We want the mean nearest-neighbour distance of LaAsO4 (I4_1/amd) to be 1.7664 Å, give or take 0.0020 Å. The setting we change is the pressure. Each run is an LDA calculation in the unnamed code. The calculations can be done at 0, 4, 8, 12 and 16 GPa. No other settings are available.

At 0 GPa, the first run gives 1.8085 Å.
With the value too high, we look to what we know: pressure usually brings the atoms closer together. This points to 4 GPa, which gives 1.7958 Å.
From the last two runs, a linear estimate puts the target at about 13.3 GPa. We take 12 GPa, the closest available. It gives 1.7749 Å.
Using a straight line through the last two runs, we expect the target near 15.3 GPa. The closest setting is 16 GPa, and it gives 1.7659 Å.
Good, that is within the tolerance. No more runs are needed.